Which of 12 crystals of three elements has a refractive index at 193 nm of 1.87, within 0.05? The refractive index at 193 nm is calculated with r2SCAN in VASP, one candidate at a time. The table below gives the band gap of every candidate. These values come from earlier calculations.

| candidate | band gap (eV) |
|---|---|
| Nb2MoO8 (Cmm2) | 1.62 |
| GdGaO3 (cubic perovskite) | 2.83 |
| LaSeO (Cmce) | 0.92 |
| AlAgSe2 (I-42d) | 1.78 |
| SiGe6O8 (F-43m) | 2.77 |
| Ag4TeSe5 (I4/m) | 0.00 |
| Mg5HgO6 (P-6m2) | 0.26 |
| BaNbO3 (cubic perovskite) | 0.00 |
| Hf3NbAl12 (Im-3m) | 0.00 |
| AlCuS2 (I-42d) | 2.30 |
| Ca4H7F (P-43m) | 1.55 |
| GaInS3 (Cc) | 1.82 |

Earlier results for crystals of three elements show that those with a larger band gap mostly have a higher refractive index at 193 nm. This guides the choice of candidate.

The first candidate is AlAgSe2. Its refractive index at 193 nm comes out at 2.49. The result is too high. We turn to a smaller band gap and choose LaSeO (0.92 eV). It yields 2.44. This is too high. So a crystal with a smaller band gap is next: Ag4TeSe5, with a band gap of 0.00 eV. It gives 1.11. A straight line through the last two results puts the target at a band gap of about 0.53 eV. Of the crystals left, Mg5HgO6 comes nearest, with 0.26 eV. It gives 1.90. This is the crystal that was sought.